Search among germanium-doped crystals for a given substitution energy

Which of 11 germanium-doped crystals has a substitution energy of 0.621 eV, within 0.090 eV? Candidates are calculated one at a time with PET-MAD-S 1.6 in UPET.

The change in volume per atom of every candidate is known from earlier calculations and is listed below.

```
candidate       crystal structure                      defect  change in volume (%)
Ni2CuSn                      Amm2  Ge-doped, cell of 32 atoms                  −1.5
V6SiAs                       Pm-3  Ge-doped, cell of 32 atoms                   0.3
LaGa2PtIr                    Cmme  Ge-doped, cell of 30 atoms                  −0.2
Cu3AsSe4                    I-42m  Ge-doped, cell of 32 atoms                  −0.4
Al7AgPt5Ru2                    Cm  Ge-doped, cell of 45 atoms                   0.0
Au5Sb                         R32  Ge-doped, cell of 24 atoms                  −1.7
In2AsP                         Cm  Ge-doped, cell of 24 atoms                   1.1
TaMoCN                        R3m  Ge-doped, cell of 28 atoms                   4.7
AlGa10InAs2P10                 P1  Ge-doped, cell of 24 atoms                   1.3
Ga3AsPN                      P3m1  Ge-doped, cell of 24 atoms                   1.0
Bi2SbSe3                    P-3m1  Ge-doped, cell of 24 atoms                  −0.9
```

Within germanium-doped crystals, candidates with a larger change in volume per atom have mostly shown a higher substitution energy in earlier results, which directs the selection. Ge-doped Cu3AsSe4 comes first and gives −0.952 eV. This is too low, so the next candidate has a larger change in volume per atom: Ge-doped AlGa10InAs2P10, with 1.3 %. It gives 1.107 eV. Linear estimate: change in volume per atom of about 0.9 %. Nearest remaining candidate: Ge-doped Ga3AsPN (1.0 %), giving 1.931 eV. The result for Ge-doped Ga3AsPN moved away from the target, against the rule of thumb, so change in volume per atom is not all that counts. The search continues. To lower the result, Ge-doped LaGa2PtIr is tried, with a smaller change in volume per atom of −0.2 %. It gives −0.238 eV. From a straight line through the last two runs, the target lies near a change in volume per atom of 0.3 %. Ge-doped V6SiAs (0.3 %) is nearest among the rest and gives 0.654 eV. Ge-doped V6SiAs gives 0.654 eV, which meets the target of 0.621 eV. The search took five runs.